This section searches 15 crystals that contain silicon for a longitudinal speed of sound of 3.75 km/s, with a tolerance of 0.20 km/s. The calculations use MACE-MPA-0 in MACE and proceed candidate by candidate.

For each candidate, the mean atomic mass is known in advance, as listed below.

| candidate | structure | mean atomic mass (u) |
|---|---|---|
| SiSn3 | P-4m2 | 96.1 |
| Ta2Nb2SiC3 | R3m | 76.5 |
| Si2N2O | Imm2 | 20.0 |
| CoPtSiGe | Pmn2_1 | 88.7 |
| Pt5RuSiGe2 | Pm | 138.9 |
| MgZn3Si4O12 | C2 | 26.2 |
| Si7GeSnC7 | R3m | 29.5 |
| Si3SnC2 | Cmc2_1 | 37.8 |
| PdPtSi | half-Heusler | 109.9 |
| Zr3TaSi4 | Pm | 70.9 |
| CoWSi2Ge2 | P4/mmm | 74.0 |
| Ca6SiBiN2 | Fm-3m | 50.6 |
| Si3Se2O4 | C2 | 34.0 |
| Mg3ZnSi4N8 | P1 | 22.7 |
| ZnSiO3 | Pnma | 28.3 |

Among crystals that contain silicon, a higher mean atomic mass has in earlier results mostly gone together with a lower longitudinal speed of sound. The search draws on this tendency.

Starting with Si3Se2O4, we obtain 5.92 km/s.

This is too high, so a crystal with a higher mean atomic mass comes next. It is CoWSi2Ge2, with a mean atomic mass of 74.0 u, and it gives 5.70 km/s.

The next candidate, PdPtSi, has a higher mean atomic mass of 109.9 u, since the last result was too high. It gives 4.44 km/s.

A straight line through the last two results puts the target at a mean atomic mass of about 129.6 u. Among the remaining candidates, Pt5RuSiGe2 comes nearest with 138.9 u, and it gives 3.81 km/s.

The tolerance is satisfied. The search ends with this crystal.